This section asks what biaxial strain in the (001) plane brings the mean nearest-neighbour distance of MgZnAl4O8 (F-43m) to 1.890 Å. A tolerance of 0.002 Å applies, and the calculations use rigid-ion Morse in LAMMPS. Runs can be carried out at 0, +1.2, +2.4 and +3.6 %, and at no other setting.

Starting at 0 %, the calculation returns 1.915 Å. The opening run, at an outermost setting, returned a value above the target. All remaining candidates lie on one side of it. The search continues with +1.2 %, which gives 1.902 Å. A linear estimate based on the two most recent runs gives about +2.3 %. The nearest setting available is +2.4 %, and the result there is 1.889 Å. The target of 1.890 Å is thus met within the tolerance. The search ends after three runs.

The complete sequence of runs is given in the table that follows.

```
strain (%),mean nearest-neighbour distance (Å)
0,1.915
1.2,1.902
2.4,1.889
```